The question is which of 9 crystals of the WC type has an elastic constant C12 of 113 GPa, within 7 GPa. The elastic constant C12 is calculated for one candidate at a time with PBEsol in VASP 6.6.1.

The table below lists one value per candidate. That value is the mean nearest-neighbour distance, taken from earlier calculations.

| candidate | mean nearest-neighbour distance (Å) |
|---|---|
| MoC | 2.1819 |
| TaC | 2.2577 |
| WGe | 2.5626 |
| NbN | 2.2153 |
| LiMg | 3.0925 |
| YTe | 3.0745 |
| CuRh | 2.6143 |
| LiPd | 2.6068 |
| TiS | 2.4490 |

The choice of candidate follows a rule for crystals of the WC type. In earlier results, a larger mean nearest-neighbour distance mostly came with a lower elastic constant C12. Candidate one is NbN. The calculated value is 223 GPa. The value is too high. The search moves to a larger mean nearest-neighbour distance. For CuRh, with 2.6143 Å, the result is 176 GPa. The target is lower. Hence YTe is tried, whose mean nearest-neighbour distance is larger at 3.0745 Å. Its value is 45 GPa. No match was found. For the wanted crystal, the mean nearest-neighbour distance should lie between 2.6143 Å and 3.0745 Å. This follows from the results so far and from the rule that guided the search. No candidate left untried falls between these values. The result nearest to this range was that of CuRh, at 176 GPa.